**Pt2SiGe (Pmc2_1): share of Pt replaced by Pd required for a given formation energy**

The share of Pt replaced by Pd is sought at which the formation energy of Pt2SiGe (Pmc2_1) comes to -0.5049 eV/atom, within 0.0070 eV/atom. The formation energy is calculated with PET-MAD-S 1.6 in UPET. Given: calculations can be carried out at 0, 25, 50, 75 and 100 % and at no intermediate or further setting.

The first run is at 50 % and gives -0.5257 eV/atom. The value is too low. One run does not give the direction, so a second run follows at 25 %: -0.5411 eV/atom. The linear estimate is about 84 %, and the nearest setting available is 75 %. It gives -0.4913 eV/atom. The target -0.5049 eV/atom falls between the results for 50 % and 75 %, which are adjacent settings. Both miss the tolerance. Closest: 75 %, at -0.4913 eV/atom. A straight line between the two results crosses the target near 65 %.